Screening crystals of three elements for a wanted formation energy

Among 13 crystals of three elements, one with a formation energy of -1.2047 eV/atom (tolerance 0.1000 eV/atom) is sought. Each candidate is calculated in turn with PBE in CP2K.

Each candidate's mean atomic mass is known beforehand and given below.

```json
[
  {"candidate": "ScTaGe4 (F222)", "mean atomic mass (u)": 86.07},
  {"candidate": "SrCdP (P-6m2)", "mean atomic mass (u)": 77.00},
  {"candidate": "ZrHfSi2 (P2_1/m)", "mean atomic mass (u)": 81.47},
  {"candidate": "La4Ga2N5 (C2/m)", "mean atomic mass (u)": 69.56},
  {"candidate": "LaTiO3 (cubic perovskite)", "mean atomic mass (u)": 46.95},
  {"candidate": "ScNbSe3 (R-3)", "mean atomic mass (u)": 74.96},
  {"candidate": "HgPb3Te4 (R-3m)", "mean atomic mass (u)": 166.57},
  {"candidate": "Fe4PdRu (Cmme)", "mean atomic mass (u)": 71.81},
  {"candidate": "Ga6As5P (P3m1)", "mean atomic mass (u)": 68.66},
  {"candidate": "LuNbO4 (I4_1/amd)", "mean atomic mass (u)": 55.31},
  {"candidate": "TiSiO4 (P2)", "mean atomic mass (u)": 23.32},
  {"candidate": "CuPd2Sn (P-6m2)", "mean atomic mass (u)": 98.77},
  {"candidate": "ZnWO4 (F-43m)", "mean atomic mass (u)": 52.20}
]
```

In earlier results for crystals of three elements, mean atomic masses and formation energies mostly rise together, a higher mean atomic mass going with a higher formation energy. This guides the choice.

1. LaTiO3 comes first and yields -3.1388 eV/atom.
2. Too low, hence CuPd2Sn, with mean atomic mass 98.77 u, which is higher. It gives -0.0793 eV/atom.
3. A linear estimate places the target near a mean atomic mass of 79.71 u. Of the remaining candidates, ZrHfSi2 (81.47 u) is closest and yields -0.9205 eV/atom.
4. A straight line through the last two results puts the target at a mean atomic mass of about 75.63 u. Nearest among those left is ScNbSe3 (74.96 u), which gives -1.2134 eV/atom.

The result meets -1.2047 eV/atom within the tolerance, and this crystal is the one looked for.